The search varies the biaxial strain in the (001) plane until the band gap of CsSb2Se4 (P-1) matches 0.886 eV within 0.005 eV, using PBEsol in VASP. Only the settings 0, +1, +2 and +3 % are available for this search.

The first run, at +1 %, gives 0.865 eV. This is below the target. One run does not show which way to move, so a second run follows at +2 %. It gives 0.886 eV. The value falls within the tolerance of the target, which ends the search.